The question for Hf2TiMoSi4 (Pm) is at which biaxial strain in the (001) plane its in-plane stress reaches −5.667 GPa, within 0.500 GPa. We are answering it with PBE calculations in VASP 6.6.1. Runs are only possible at -2, -1, +1 and +2 %.

First up is the run at +1 %, which gives 2.528 GPa. So far the result is too high. Since more stretching needs more tensile stress, we moved to −2 % next, and that gave −5.395 GPa. That is within the tolerance, so the search ends here after two runs.